# Share of Ga replaced by Al required for a given formation energy of Nb3Ga3N8 (Pm)

For Nb3Ga3N8 (Pm), the share of Ga replaced by Al is adjusted until the calculated formation energy lies within 0.02 eV/atom of -0.57 eV/atom. All runs use PBE in VASP 6.6.1. Only the settings 0, 33.3, 66.7 and 100 % can be computed.

At 100 % the calculation yields -0.99 eV/atom. With 66.7 %, the next run gives -0.86 eV/atom. This setting was chosen because the first run, made at the outermost available setting, gave a value below the target, which leaves settings on one side only. Since the value approached the target without reaching it, the setting is moved further, to 0 %, giving -0.58 eV/atom. The tolerance is met, and no further runs are needed. The search took three runs.